The task was to determine the biaxial strain in the (001) plane that brings the density of MgZnO2 (P4/mmm) to 5.143 g/cm³ within 0.010 g/cm³. I used PBEsol in Quantum ESPRESSO 7.5 for this. Please keep in mind that the runs are restricted to -1.2, 0, +1.2 and +2.4 %.

I began at −1.2 %, which gave 5.363 g/cm³. It is known that stretching a crystal usually lowers its density. As the value was too high, the next run used +1.2 %, and the result was 5.220 g/cm³. The last two runs, joined by a straight line, suggest about +2.5 %. At +2.4 %, the nearest setting available, the result was 5.148 g/cm³. With this result the target is met within the tolerance, after three runs.